# Finding the share of Si replaced by Ge that gives WSi2 (I4/mmm) a chosen density

The aim is to find the share of Si replaced by Ge at which the density of WSi2 (I4/mmm) reaches 10.541 g/cm³, within 0.100 g/cm³. Calculations with r2SCAN in the unnamed plane-wave code answer this. The search is restricted to 0, 25, 50, 75 and 100 %, since runs are possible at these settings alone.

Starting at 50 %, the calculation returns 11.072 g/cm³. The value exceeds the target. A second setting, 25 %, is tried to see how the result responds. It gives 10.506 g/cm³. This value is within the tolerance. The search ends after two runs.